This workflow searches 15 arsenic-doped crystals for one whose maximum gap near the Fermi level equals 0.349 eV to within 0.050 eV, calculating candidates one after another with LDA in CP2K 2026.2.

The following table gives the change in volume per atom of the candidates, taken from calculations made earlier.

| candidate | crystal structure | defect | change in volume (%) |
|---|---|---|---|
| CaCd2P2 | P-3m1 | As-doped, cell of 30 atoms | 0.7 |
| Ga3In2P5 | Imm2 | As-doped, cell of 30 atoms | 0.8 |
| AlGa4P5 | R3m | As-doped, cell of 30 atoms | 0.7 |
| Zn2TeSe | R3m | As-doped, cell of 28 atoms | −0.5 |
| MoS2 | P6_3/mmc | As-doped, cell of 24 atoms | −0.4 |
| Si7Ge3 | Cm | As-doped, cell of 30 atoms | 0.1 |
| Si7Ge | Amm2 | As-doped, cell of 32 atoms | −0.3 |
| Na4HgP2 | R-3m | As-doped, cell of 28 atoms | 0.7 |
| Mo4Te5S3 | Pm | As-doped, cell of 24 atoms | −0.5 |
| ZnS | zinc blende | As-doped, cell of 32 atoms | 0.9 |
| Si2GeSn | P-4m2 | As-doped, cell of 32 atoms | −1.3 |
| Cd3Te2Se | P3m1 | As-doped, cell of 36 atoms | −0.4 |
| SiGe3 | R3m | As-doped, cell of 28 atoms | 0.7 |
| GaP | zinc blende | As-doped, cell of 32 atoms | 0.7 |
| Sn2SeO3 | R-3m | As-doped, cell of 24 atoms | 0.9 |

Among arsenic-doped crystals, earlier results show that those with a larger change in volume per atom mostly have a larger maximum gap near the Fermi level. This guides the choice of the next candidate. For As-doped SiGe3, the first crystal calculated, the maximum gap near the Fermi level is 0.441 eV. Since the result lies above the target, a crystal with a smaller change in volume per atom is taken next: As-doped Si7Ge3, at 0.1 %, which gives 0.542 eV. The result for As-doped Si7Ge3 moved away from the target, against the rule of thumb, which shows that change in volume per atom is not all that matters. The search continues. Since the result lies above the target, a crystal with a smaller change in volume per atom is taken next: As-doped Si7Ge, at −0.3 %, which gives 0.317 eV. This crystal is therefore the one the search was looking for, and the search ends after three runs.